Using AM05 in VASP 6.6.1, we search for the shear strain between [110] and [001] that gives Sr2H2BrCl (P4mm) a mean nearest-neighbour distance of 2.664 Å, within a tolerance of 0.002 Å. Calculations can be done at 0, +2.25, +4.5 and +6.75 % and at no other settings.

A first run at 0 % comes out at 2.691 Å.

We started at the edge of the range and landed too high. From here the search can only go one way, so we try +2.25 %. This gives 2.677 Å.

A linear estimate from the last two points puts the target near +4.3 %, so we run at +4.5 %, the closest setting, and get 2.663 Å.

This lands close enough to 2.664 Å, and we stop.